Our goal here is a density of 10.09 g/cm³ for HfGe3Pb5C3 (P3m1), within 0.05 g/cm³. We vary the pressure and calculate each setting with PBEsol in VASP. We can only run calculations at 0, 2, 4 and 8 GPa, so those are the settings we have to work with.

Running first at 4 GPa, we get 9.67 g/cm³. Right now we are too low. Here the physics helps: pressure raises the density. That points us to 8 GPa, which gives 10.11 g/cm³.

We now hit 10.09 g/cm³ within the tolerance, which finishes the search after two runs. We can interpolate between the runs to find where exactly 10.09 g/cm³ falls: at about 7.82 GPa.